## Screening crystals of space group P3m1 that contain nitrogen for a target density of states near the Fermi level

Which of 11 crystals of space group P3m1 that contain nitrogen has a density of states near the Fermi level of 0.593 states/eV per atom, within 0.020 states/eV per atom? We calculated the density of states near the Fermi level with PBE in VASP 6.6.1, one candidate at a time.

As a starting point, the table below lists the volume per atom of each candidate as obtained in earlier calculations.

```
candidate  volume per atom (Å³)
AlInAs2N4                 14.08
AlGa3PN3                  13.66
Cr2WMoN4                   9.19
HfTi2CN2                  10.57
AlMoN2                    11.33
TaWMoN3                   10.53
AlGa2Sb2N                 23.63
Ga2InAs2N                 21.38
ZrW3N4                    12.70
In3AsN2                   19.95
ZrTiVN3                   10.17
```

The choice of candidates was guided by earlier results for crystals of space group P3m1 that contain nitrogen, in which a larger volume per atom mostly goes with a lower density of states near the Fermi level.

We began with Ga2InAs2N, for which the density of states near the Fermi level is 0.141 states/eV per atom. With the value below the target, the search moved to AlMoN2, a crystal with a smaller volume per atom (11.33 Å³), which gives 0.766 states/eV per atom. A straight line through the two most recent results meets the target at a volume per atom near 14.11 Å³. The nearest remaining candidate, AlInAs2N4 with 14.08 Å³, gives 0.115 states/eV per atom. Fitting a straight line to the last two points, the target corresponds to a volume per atom near 12.06 Å³. ZrW3N4, at 12.70 Å³, is the nearest candidate left and yields 0.603 states/eV per atom. As this value matches the target within the tolerance, the search ends with this crystal, after four runs in total.